Candidates from 11 crystals of space group P2_1/c are calculated one by one with PET-MAD-S 1.6 in UPET until one has a longitudinal speed of sound of 5.9 km/s within 0.1 km/s.

From earlier calculations, the candidates have the following volumes per atom.

```
candidate  volume per atom (Å³)
BaBeS4                   22.010
Na3LuF6                  13.507
BeInN                    13.691
WMoC                     12.444
WMoO4                    10.978
CdSb4                    32.682
Na3YF6                   14.039
BeAgN                    11.558
RuSb4                    25.262
ZnSiN2                   10.816
AuP2                     19.101
```

The choice uses the trend found earlier for crystals of space group P2_1/c: a larger volume per atom mostly comes with a lower longitudinal speed of sound.

First, BeInN is calculated, giving 4.7 km/s. Being too low, the result calls for a smaller volume per atom. ZnSiN2, with 10.816 Å³, gives 8.1 km/s. A straight line through the last two results puts the target at a volume per atom of about 12.676 Å³. Of those left, WMoC (12.444 Å³) comes nearest and gives 5.9 km/s. This result is within tolerance of the target, so this is the crystal sought.